### Selecting from crystals that contain zinc by minimum direct gap

This record asks which of 11 crystals that contain zinc has a minimum direct gap of 1.03 eV, to within 0.10 eV. The minimum direct gap is calculated for one candidate at a time with PBE in SIESTA. All structures were relaxed with PBEsol in an earlier step, and were not relaxed again for these calculations.

For reference, the mean atomic mass of every candidate is given below.

```
candidate    structure  mean atomic mass (u)
NaScZn4N4         P2/m                 38.55
Zn3Al2O6           R3m                 31.46
MgZn3O4           P3m1                 35.56
ZnCO3             R-3c                 25.08
La2ZnSiO6       P4/mmm                 46.73
ZnBe2CdO4           Pm                 32.48
ZnPbSe2            R3m                107.63
ZnCd2S3             C2                 64.40
MgZnAl3GaO8        R3m                 26.31
Zn3AlInO6          R3m                 39.45
MgZnHgTe3         Imm2                112.18
```

Among crystals that contain zinc, a higher mean atomic mass has mostly gone with a smaller minimum direct gap in earlier results. The search used this as a guide. The first candidate is MgZnAl3GaO8, with a minimum direct gap of 4.05 eV. As the result exceeds the target, the next candidate has a higher mean atomic mass. ZnPbSe2 (107.63 u) yields 1.54 eV. With the result too high, the next choice is MgZnHgTe3, which has a higher mean atomic mass (112.18 u). The calculation gives 0.97 eV. The result lies within the tolerance, which makes this the crystal being looked for.